The question is at which biaxial strain in the (0001) plane the in-plane stress of MgZn3O4 (P3m1) reaches 3.27 GPa, within 0.40 GPa. Calculations with PBEsol in VASP are used to answer it. Calculations could be carried out only at the following settings: -2, -1, +1 and +2 %.

The first run, at −2 %, gave −4.42 GPa. It is known that more stretching needs more tensile stress. As the present value is too low, the search moved to +1 %, which gave 2.08 GPa. A straight line through the last two runs reaches the target at about +1.5 %. The nearest available setting, +2 %, gave 3.94 GPa. No available setting gives a result within the tolerance. The two settings on either side of the target of 3.27 GPa are +1 % and +2 %, and the closer of them is +2 %, which gave 3.94 GPa. Linear interpolation between their results indicates a setting of about +1.6 %.